Target: a band gap of 1.813 eV for ZnAlAsS (R3m), with a tolerance of 0.020 eV. We vary the biaxial strain in the (10-10) plane and calculate each case with r2SCAN in the unnamed plane-wave code. Only 0, +1, +2 and +3 % are possible settings for a run here.

At +3 % the result is 1.413 eV. The first run used a setting at the end of the range. Its result was too low. Only settings on one side remain. The next run uses +2 %. It gives 1.552 eV. A straight line through the last two runs reaches the target at about +0.1 %. The nearest available setting is 0 %, and it gives 1.818 eV. That is within the tolerance, so the search stops here.